This entry tracks a search over pressure for In2SbAs (P3m1). The target is a mean nearest-neighbour distance of 2.639 Å within 0.003 Å, and each run uses PET-OMAD-S in UPET. Of all possible settings, only 0, 1.5, 3 and 4.5 GPa can be used in a run.

At 0 GPa, the first calculation returns 2.690 Å.

Current result is too high, and pressure usually brings the atoms closer together. That points to 3 GPa, which comes out at 2.640 Å.

That is within tolerance, so the search stops here.